Here we want to know what share of Ga replaced by B brings the lattice parameter a of GaN (zinc blende) to 3.5812 Å, within a tolerance of 0.0400 Å. Each step is a calculation with PBEsol using VASP 6.6.1. You cannot pick any value you like here. Runs are possible at 0, 25, 75 and 100 %, and at no other settings.

The first calculation, at 25 %, gives 4.2740 Å.
Too high so far. One run is not enough to tell the direction, so the next calculation is at 100 %, giving 3.6076 Å.
Here the result matches the target of 3.5812 Å within the tolerance, and the search ends.